One candidate at a time, SevenNet-l3i5 calculations in SevenNet give the mean nearest-neighbour distance of 12 crystals that contain barium, until one reaches 2.1659 Å within 0.0300 Å.

The candidates, with their known mean atomic mass:

```json
[
  {"candidate": "BaSnO3", "structure": "R-3c", "mean atomic mass (u)": 60.8},
  {"candidate": "BaTi2PbO6", "structure": "Imm2", "mean atomic mass (u)": 53.6},
  {"candidate": "BaTiSnPbO6", "structure": "Aem2", "mean atomic mass (u)": 60.7},
  {"candidate": "BaTaS3", "structure": "P6_3/mmc", "mean atomic mass (u)": 82.9},
  {"candidate": "Ba2HfPbO6", "structure": "P4/mmm", "mean atomic mass (u)": 75.6},
  {"candidate": "BaPt2Te3", "structure": "P4_12_12", "mean atomic mass (u)": 151.7},
  {"candidate": "BaAgF3", "structure": "cubic perovskite", "mean atomic mass (u)": 60.4},
  {"candidate": "BaCaZr2O6", "structure": "Amm2", "mean atomic mass (u)": 45.6},
  {"candidate": "Ba2NiWO6", "structure": "Fm-3m", "mean atomic mass (u)": 61.3},
  {"candidate": "BaNiO2", "structure": "Cmcm", "mean atomic mass (u)": 57.0},
  {"candidate": "BaSr3Nb2Al2O12", "structure": "I4mm", "mean atomic mass (u)": 41.6},
  {"candidate": "BaCaHf2O6", "structure": "P4/mmm", "mean atomic mass (u)": 63.0}
]
```

For crystals that contain barium, earlier results show mean atomic masses and mean nearest-neighbour distances rising together in most cases, and the choice of candidates follows this.

First, BaNiO2 is calculated: 2.1277 Å.

Too low, so we move to a higher mean atomic mass: Ba2NiWO6, with 61.3 u, gives 2.1680 Å.

With the target of 2.1659 Å met within tolerance, this crystal ends the search. In total, two runs were made.